Search of crystals that contain nitrogen for a given formation energy

PBEsol calculations in GPAW 26.7.0, one candidate at a time, seek a formation energy of -1.554 eV/atom (within 0.050 eV/atom) among 11 crystals that contain nitrogen. Earlier calculations provide the mean nearest-neighbour distance of every candidate, listed below.

| candidate | mean nearest-neighbour distance (Å) |
|---|---|
| GeSnN2 (Ima2) | 1.9609 |
| Zn3Al2Si3N8 (Pm) | 1.8091 |
| Hf5SiN8 (I-4) | 1.9380 |
| HfNbN2 (P6_3/mmc) | 2.2142 |
| Hf2TiV2N5 (Immm) | 2.1068 |
| TiNb3N4 (Pm-3m) | 2.1685 |
| NaNO3 (R-3c) | 1.4843 |
| VMoN2 (Pnnm) | 2.0920 |
| RbN2 (I4/mmm) | 1.7205 |
| TaMo3CN (Cm) | 2.0985 |
| Ti2Nb3VN6 (P3m1) | 2.1229 |

The choice is guided by earlier results for crystals that contain nitrogen: where the mean nearest-neighbour distance is larger, the formation energy is mostly lower.

1. For TiNb3N4, the first candidate, the formation energy is -1.379 eV/atom.
2. To bring the value down, HfNbN2 with a larger mean nearest-neighbour distance (2.2142 Å) is calculated next: -1.538 eV/atom.

The result is within the tolerance, and this crystal is the one sought.